# Choice of strain along [001] under uniaxial stress to reach a specified density for ScAuSn (half-Heusler)

The question addressed here is which strain along [001] under uniaxial stress gives ScAuSn (half-Heusler) a density of 8.965 g/cm³, to within 0.007 g/cm³. Runs are carried out with PBEsol in SIESTA 5.4.2. The set of permitted settings is limited to -1.5, 0, +1.5 and +3 %, and any run must use one of these.

The search begins at 0 %, where the value is 9.007 g/cm³. The value so far is too high. Since stretching a crystal usually lowers its density, the next setting lies on the side this indicates, and +3 % gives 8.921 g/cm³. On a linear estimate from the two most recent runs, the target lies near +1.5 %. A run at +1.5 %, the nearest available setting, gives 8.964 g/cm³. That lies within tolerance of the target of 8.965 g/cm³, and the search stops after three runs.